### Tuning the density of FeCo2Ni2Ru (Pm) through the strain along [010] under uniaxial stress

We look for the strain along [010] under uniaxial stress that brings the density of FeCo2Ni2Ru (Pm) to 9.388 g/cm³, with a tolerance of 0.007 g/cm³. The calculations use PET-OMat-S as implemented in UPET. The choice is restricted to the settings -1, 0, +1 and +2 %, since runs are possible at these values only.

A first calculation at 0 % yields 9.433 g/cm³. It is well established that stretching a crystal usually lowers its density. With the current value too high, the sensible next choice is +1 %, and it yields 9.389 g/cm³. The result falls within the tolerance, which completes the search in two runs.